## Which biaxial strain in the (001) plane gives KNaGeF6 (F-43m) the wanted mean nearest-neighbour distance

The task is to find the biaxial strain in the (001) plane at which KNaGeF6 (F-43m) has a mean nearest-neighbour distance of 2.007 Å, to within 0.001 Å. The calculations use PBE in GPAW. Only the settings -1.5, -1, -0.5 and 0 % are available for runs.

Starting at -1.5 % gives 1.998 Å.

The value so far is too low. Since stretching a crystal usually moves its atoms apart, the next run uses -1 %. It gives 2.002 Å.

A straight line through the last two points hits the target at about -0.37 %. At -0.5 %, the closest available, we obtain 2.007 Å.

The value is close enough to the target, so the search ends after three runs.